The task is to find a crystal with a maximum gap near the Fermi level of 1.454 eV, within 0.100 eV, among 11 silicon-doped crystals. The maximum gap near the Fermi level of each candidate is computed separately with PBE in VASP 6.6.1.

From earlier calculations, the candidates have the following distance to the site's neighbours:

| candidate | crystal structure | defect | mean distance to neighbours (Å) |
|---|---|---|---|
| MgAs2H4O8 | P-1 | Si-doped, cell of 30 atoms | 1.6395 |
| Al3GaIn2N6 | P3m1 | Si-doped, cell of 36 atoms | 1.8265 |
| HfGeO4 | Cmmm | Si-doped, cell of 24 atoms | 1.8565 |
| Sr3SbN | Pm-3m | Si-doped, cell of 35 atoms | 3.6265 |
| Li2AlGaO4 | C222_1 | Si-doped, cell of 32 atoms | 1.6653 |
| Hf2SN2 | P6_3/mmc | Si-doped, cell of 30 atoms | 2.5306 |
| GaAlP2 | P-4m2 | Si-doped, cell of 32 atoms | 2.3009 |
| B6As | R-3m | Si-doped, cell of 28 atoms | 2.0496 |
| MgAlGaO4 | R3m | Si-doped, cell of 28 atoms | 1.9066 |
| B2SbAs | P-4m2 | Si-doped, cell of 32 atoms | 2.0613 |
| GaAlN2 | I-42d | Si-doped, cell of 32 atoms | 1.7926 |

In earlier results for silicon-doped crystals, crystals with a larger distance to the site's neighbours mostly have a smaller maximum gap near the Fermi level. This rule, which applies to silicon-doped crystals, directs the search.

The first run concerns Si-doped MgAs2H4O8 and gives 3.483 eV. The value exceeds the target, so the choice moves to a larger distance to the site's neighbours. Si-doped GaAlP2 (2.3009 Å) gives 1.507 eV. The condition is satisfied, and the search is complete after two runs.